# Finding a crystal with a target ionisation energy among films with (11-20) faces

The task: find, among 15 films with (11-20) faces, a crystal whose ionisation energy comes within 0.1 eV of 2.9 eV. SIESTA computes one candidate after the other with revPBE. The structures come from an earlier relaxation with PBE.

The table below shows the band gap of every candidate, taken from earlier calculations.

\begin{tabular}{lrrr}
\hline
candidate & crystal structure & film & band gap (eV) \\
\hline
SiGe3(11-20) & P3m1 & 10.0 Å, H-capped & 1.309 \\
CsRbI2(11-20) & R-3m & 10.8 Å & 3.818 \\
B2PN(11-20) & R3m & 8.7 Å & 0.309 \\
Si2GeC(11-20) & R3m & 3.5 Å & 0.557 \\
LaLuO3(11-20) & P3m1 & 3.8 Å & 3.375 \\
ScAlMgO4(11-20) & R3m & 4.9 Å & 3.571 \\
Ga2SbAs(11-20) & R3m & 4.2 Å & 1.377 \\
Sc2SeC(11-20) & R-3m & 7.0 Å & 0.775 \\
Li2WGeO6(11-20) & R-3 & 7.6 Å & 1.923 \\
Li2TaNbO6(11-20) & R-3 & 7.8 Å & 2.661 \\
BaCaGa4P4(11-20) & P-3m1 & 7.9 Å & 0.187 \\
AlGa2Sb2As(11-20) & P3m1 & 8.6 Å & 0.942 \\
NaNbO2(11-20) & P6\_3/mmc & 7.4 Å & 0.152 \\
BaCd2BiSb(11-20) & P3m1 & 7.4 Å & 0.451 \\
Al4SbAsP2(11-20) & R3m & 8.1 Å & 0.954 \\
\hline
\end{tabular}

Earlier results for films with (11-20) faces show that those with a larger band gap mostly have a higher ionisation energy as well. This trend guides the choice of candidates.

1. The first candidate is Si2GeC(11-20), and its ionisation energy comes out at 4.6 eV.
2. That is too high, so we pick a crystal with a smaller band gap: NaNbO2(11-20), with 0.152 eV. It gives 1.9 eV.
3. A straight line through the last two results puts the target at a band gap of about 0.302 eV. Of the remaining candidates, B2PN(11-20) comes nearest with 0.309 eV, and it gives 4.8 eV.
4. Since the value lies above the target, we choose BaCaGa4P4(11-20) for its smaller band gap, 0.187 eV. Its result is 2.9 eV.

This crystal fits the target, and the search finishes after four runs.